This search asks which of 8 crystals that contain sodium has a band gap of 2.20 eV, within 0.10 eV. We calculate the band gap with TASK in VASP, one candidate at a time. All structures use geometries that PBEsol relaxed beforehand. We already know the mean atomic mass of every candidate, as the following table shows.

| candidate | structure | mean atomic mass (u) |
|---|---|---|
| CsNa2P | Heusler | 52.5 |
| CsNa2Bi | Heusler | 97.0 |
| NaHS | Pmc2_1 | 18.7 |
| NaNbS3 | Amm2 | 42.4 |
| NaGaS2 | I-42d | 39.2 |
| K3NaH4S4 | P1 | 22.7 |
| CsNa2As | Heusler | 63.5 |
| KNa3H4S4 | P1 | 20.0 |

This trend holds for crystals that contain sodium in earlier results: as the mean atomic mass gets higher, the band gap mostly gets smaller. It guides which candidate comes next.

1. The first candidate is NaHS, with a band gap of 5.56 eV.
2. That is too high, so the next candidate has a higher mean atomic mass: CsNa2As, at 63.5 u. It gives 2.45 eV.
3. The result exceeds the target. We pick CsNa2Bi, with a higher mean atomic mass of 97.0 u, and obtain 2.14 eV.

This crystal meets the target, and the search ends.